The density of SiGeO4 (C2) as a function of the biaxial strain in the (010) plane

Which biaxial strain in the (010) plane brings the density of SiGeO4 (C2) to 2.684 g/cm³, within 0.010 g/cm³, was established by successive PBE calculations with Quantum ESPRESSO. Only the settings 0, +1, +2 and +3 % can be examined, as the runs are restricted to these values.

At 0 %, the initial run yields 2.812 g/cm³. It is known that stretching a crystal usually lowers its density. As the result so far was too high, the search continued with +1 %, yielding 2.762 g/cm³. The straight line connecting the two latest results crosses the target at about +2.6 %, and the nearest available choice, +3 %, gives 2.659 g/cm³. Since the target falls between the values obtained at +1 % and +3 %, the setting +2 % is tried next, yielding 2.711 g/cm³. The search thus closes without a match. The results at +2 % and +3 % lie on either side of the target of 2.684 g/cm³, with +3 % the nearer at 2.659 g/cm³, but neither is within the tolerance. Joining the two results by a straight line puts the target at approximately +2.5 %.

The runs described above are listed in the following table in the order in which they were carried out.

| strain (%) | density (g/cm³) |
|---|---|
| 0 | 2.812 |
| 1 | 2.762 |
| 3 | 2.659 |
| 2 | 2.711 |